The goal is a mean nearest-neighbour distance of 2.1475 Å for ZrNb2V3N6 (P3m1), within 0.0007 Å. We change the strain along [0001] under uniaxial stress and calculate the mean nearest-neighbour distance with PBE, using CP2K 2026.2. The available settings are -1, 0, +1 and +2 %. No other values can be used.

The first run is at 0 %. It gives 2.1425 Å.

So far the result is too low. We use a known fact here: stretching a crystal usually moves its atoms apart. This points to +1 %, which gives 2.1474 Å.

We are close enough to 2.1475 Å now, so we stop. In total we made two runs.